This search looks for the biaxial strain in the (001) plane that brings the density of HfSi3O8 (P2) to 5.93 g/cm³, to within 0.01 g/cm³, using PET-OMat-S in UPET 0.3.1. Because runs can only be performed at -1.5, -0.75, 0, +0.75 and +1.5 %, the question comes down to choosing among these settings.

A first calculation at 0 % yields 6.06 g/cm³. It is known that stretching a crystal usually lowers its density. Since the value found so far is too high, the search shifts accordingly to +1.5 %, where the result is 5.94 g/cm³. That falls inside the tolerance, which brings the search to a close.